## Progress on screening crystals of three elements by Debye temperature

We have 14 crystals of three elements and want one whose Debye temperature is 509 K, give or take 20 K. The Debye temperature is calculated with r2SCAN in GPAW 26.7.0, one candidate at a time. The table gives the known mean atomic mass of each candidate.

```
candidate                  mean atomic mass (u)
Ga2TeS2 (I4_1md)                           66.2
Ca3MgSe4 (Pm-3m)                           57.6
Ga3As2P (P3m1)                             65.0
Li2ZnGe (F-43m)                            38.0
GaBP2 (P-4m2)                              35.6
CaSnPb2 (P4/mmm)                          143.3
LiAlGe (half-Heusler)                      35.5
NbCoRu2 (P4/mmm)                           88.5
ScNiP (half-Heusler)                       44.9
Hg4TeSe3 (P-43m)                          145.9
CsSnI3 (cubic perovskite)                 126.5
HfPtSi (half-Heusler)                     133.9
Al3GaRu2 (C2)                              58.8
BaSr3S4 (Pm-3m)                            66.1
```

Among crystals of three elements, a higher mean atomic mass has mostly gone with a lower Debye temperature in earlier results, so that is our guide here. Starting with NbCoRu2, we get a Debye temperature of 480 K. The value is too low, so we went for BaSr3S4, which has a lower mean atomic mass of 66.1 u. It gives 314 K. The rule of thumb did not hold for BaSr3S4, whose result is further from the target. Other factors besides the mean atomic mass play a part, so we keep going. Since we fell short, the next candidate is LiAlGe, whose mean atomic mass is lower at 35.5 u. It comes out at 521 K. This is the one we were looking for, found after three runs.